To find the biaxial strain in the (001) plane at which Fe2NiPt (P2/m) has an in-plane stress of -5.381 GPa (within 0.500 GPa), I did a series of PET-OMat-S runs with UPET. I should mention that I'm limited to -1.5, -0.75, +0.75 and +1.5 %, and runs at any other setting aren't possible.

At +0.75 %, the starting point, the result was 2.574 GPa. So far the value had come out too high. As more stretching needs more tensile stress, the sensible next step was -1.5 %, and that run gave -5.224 GPa. That falls within the tolerance, so no further runs were needed.